The aim is to find the biaxial strain in its plane at which the ionisation energy of HfO2 (single layer) reaches 8.012 eV, within 0.020 eV. This is determined by calculations with PBE in GPAW 26.7.0. The admissible settings for a run are limited to -1.2, 0, +1.2 and +2.4 %.

The first run, at 0 %, gives 7.876 eV. The value lies below the target. To establish the direction, a second run is made at +2.4 %, with the result 7.625 eV. A linear estimate from the last two runs places the target near -1.3 %. The closest available setting is -1.2 %, which gives 8.002 eV. As this is within the tolerance of the target value, no further runs were made. The search required three runs.